Finding the pressure that gives ScInN2 (P4/mmm) its wanted mean nearest-neighbour distance

Calculations with LDA in GPAW tell us at which pressure the mean nearest-neighbour distance of ScInN2 (P4/mmm) equals 2.2408 Å within 0.0020 Å. Only the settings 0, 3, 6 and 12 GPa are available for a run, and the search stays within them.

A first run at 0 GPa returns 2.2518 Å. At this point the value is too high. The next run uses 3 GPa, because pressure usually brings the atoms closer together, and it gives 2.2420 Å. The result falls within the tolerance, which completes the search.